Adjustment of share of Cu replaced by Zn toward a set maximum gap near the Fermi level for AlGaCu2S4 (I-42m)

The aim was to find the share of Cu replaced by Zn at which the maximum gap near the Fermi level of AlGaCu2S4 (I-42m) reached 1.159 eV, within 0.020 eV. Calculations with r2SCAN+D3(BJ) in the unnamed plane-wave code were used. The calculations used structures relaxed beforehand with r2SCAN. Runs were possible only at 0, 6.25, 10 and 25 %.

Run 1 was made at 25 % and gave 0.854 eV. An initial value below the target, obtained at the limit of the range, left settings on only one side to try. Next was 6.25 %: 1.201 eV. From a straight line through the last two points, the target lay at about 8.5 %. A run at the nearest available setting, 10 %, returned 1.155 eV. This was close enough to 1.159 eV to end the search. In total it took three runs.